Solution: the shear strain between [110] and [001] needed for a given mean nearest-neighbour distance of BaTiO3 (cubic perovskite)

Problem: find the shear strain between [110] and [001] for which the mean nearest-neighbour distance of BaTiO3 (cubic perovskite) is 2.1656 Å, within 0.0007 Å. Method: calculations with rigid-ion Morse, carried out in LAMMPS. Only the settings 0, +1.8, +3.6 and +5.4 % are available for the runs, so the answer has to be one of these.

We start at 0 %. The result is 2.1671 Å. Next comes +3.6 %, which gives 2.1601 Å. It is chosen because the first run, made at the extreme setting, gave a value that was too high, so only settings on the opposite side are left to try.

Between 0 % and +3.6 % the value passes the target, so +1.8 % is chosen next. The result is 2.1635 Å. Between the neighbouring settings 0 % and +1.8 % the result passes the target of 2.1656 Å, but neither of them lands within the tolerance. Of the two, 0 % comes closest, giving 2.1671 Å. Drawing a straight line between the two results, the target would be reached at about +0.8 %.